The task is to find, among 12 crystals of four elements, one whose volume per atom is 11.213 Å³ within 0.800 Å³. Calculations use PET-OMat-S in UPET 0.3.1, one crystal at a time. The mean atomic mass of each candidate is already known:

| candidate | structure | mean atomic mass (u) |
|---|---|---|
| MnZnAlCu | P4mm | 53 |
| Al3Ga3As2N4 | Pmm2 | 41 |
| ZrNi2PtSi4 | Pm | 65 |
| Ta2NbWO8 | C2/m | 64 |
| Sc2GaInN4 | Pmmm | 41 |
| NaTiIN | R3m | 53 |
| AlAuC2N4 | C2/m | 38 |
| Cs3KTa2Cl12 | P-4m2 | 68 |
| AlGa2InSb4 | R3m | 96 |
| YScGa6N8 | C2/m | 42 |
| AlGaIn4Sb6 | Pm | 107 |
| InNi6CuAu4 | Pmm2 | 110 |

Guide for crystals of four elements, from earlier results: a higher mean atomic mass mostly comes with a larger volume per atom.

1. Calculated first, MnZnAlCu has a volume per atom of 13.189 Å³.
2. Above the target. A lower mean atomic mass is tried with YScGa6N8 (42 u), which gives 10.848 Å³.

The match to 11.213 Å³ identifies this crystal as the one sought. Two runs were made in all.